**Search over thickness of a film with (110) faces for the ionisation energy of MgSiN2 (I-42d)**

At which thickness of a film with (110) faces does MgSiN2 (I-42d) reach an ionisation energy of 5.265 eV, within 0.020 eV? Runs with PBEsol in VASP 6.6.1 answer this. Only 4.9, 6.5, 8.1 and 9.8 Å are open for calculation.

Run 1: 4.9 Å, result 5.059 eV. Starting at an end of the range gave a value that was too low. That leaves settings on one side only. The next run uses 8.1 Å and gives 5.349 eV. The results at 4.9 Å and 8.1 Å lie on either side of the target. 6.5 Å gives 5.272 eV. This is within tolerance of the target, so the search ends.